Problem: find the strain along [111] under uniaxial stress for which the volume per atom of AcH2 (fluorite) is 16.51 Å³, within 0.01 Å³. Method: calculations with PBEsol, carried out in VASP. The available settings are -2.25, -1.5, -0.75 and 0 %, and no other values can be run.

The search begins with a run at 0 %, which gives 16.59 Å³. It is known that stretching a crystal usually gives it more volume. Since the value so far is too high, this points the search toward -0.75 %, and that setting gives 16.51 Å³. That result is close enough to 16.51 Å³, and the search stops after two runs.